The search described below seeks the share of Br replaced by Cl at which Sc2PBr3 (P4/mmm) has a maximum zone-centre vibration frequency of 248.11 cm⁻¹, within 1.00 cm⁻¹, with every run done with PBE in GPAW. Runs are available at 0, 33.3, 66.7 and 100 % and at no other settings, which means the setting in question can only be one of these.

The search begins at 66.7 %, where the result is 251.42 cm⁻¹. This is too high, and since one run alone does not show which way to go, a second run is made at 33.3 %, giving 248.65 cm⁻¹. The result is within the tolerance of the target, which concludes the search.